At which strain along [0001] under uniaxial stress does the uniaxial stress of SrIn2P2 (P6_3/mmc) come to 2.39 GPa, within 0.20 GPa? This was determined from MACE-MPA-0 calculations performed in MACE. Runs are available at -3, -1.5, +1.5 and +3 % and at no other settings.

The first calculation, at +1.5 %, gave 1.20 GPa. It is known that more stretching needs more tensile stress. With the current value too low, the search moved to +3 %, where the result was 2.43 GPa.

With this value inside the tolerance, the search was concluded. Interpolating between the runs, exactly 2.39 GPa would be reached at about +2.95 %.